# Band gap of Ta2MoO8 (Cmm2) as a function of pressure

Calculations with r2SCAN in GPAW were run to find the pressure that brings the band gap of Ta2MoO8 (Cmm2) to 1.675 eV, within 0.009 eV. Only the following settings are available for the runs: 0, 5, 10 and 15 GPa.

Starting at 0 GPa, the calculation yields 1.554 eV.

Because the opening run already used the outermost setting and came out too low, the search could move in one direction only. The next run used 10 GPa, with the result 1.672 eV. The target of 1.675 eV is met within the tolerance, and no further runs are needed.